Target: volume per atom of GaIn3Sb2As2 (Fmm2) at 29.675 Å³ ± 0.040 Å³. Variable: biaxial strain in the (001) plane. Method PBEsol, program GPAW 26.7.0. Runs are available only at -1.5, -0.75, 0, +0.75 and +1.5 %.

Start at +0.75 %. Result: 29.861 Å³. Value so far is too high. Since stretching a crystal usually gives it more volume, the next setting is -0.75 %, which gives 29.447 Å³. Estimate by straight line: +0.08 %. Next run at 0 %: 29.658 Å³. This is within the tolerance around the target of 29.675 Å³, so the search ends here after three runs.